We calculate the band gap of 14 crystals of space group Amm2 one after another, with HSE06 in VASP, until one lands within 0.2 eV of 2.6 eV. All structures were relaxed with r2SCAN before these calculations. The mean atomic mass of every candidate is already known:

```
candidate	mean atomic mass (u)
AlAgSe2	73
CdSnP2	73
MgCd3O4	53
Sr2TiPbO6	53
B4SbP3	32
Nb2PtW	141
BaSrTe4O12	52
Zr2HfGeO8	47
CdCu2SnTeSe3	90
SiPbO3	57
NbPb2BiO6	81
KScHf2O6	54
Zr3TiN4O2	41
Al3InN4	31
```

In crystals of space group Amm2, a higher mean atomic mass usually comes with a smaller band gap, according to earlier results. The search relies on this. We start with KScHf2O6. Its band gap comes out as 5.1 eV. Since the value is too high, we choose NbPb2BiO6, whose mean atomic mass is higher at 81 u. Its result is 2.6 eV. The search stops at NbPb2BiO6: its value of 2.6 eV meets the target.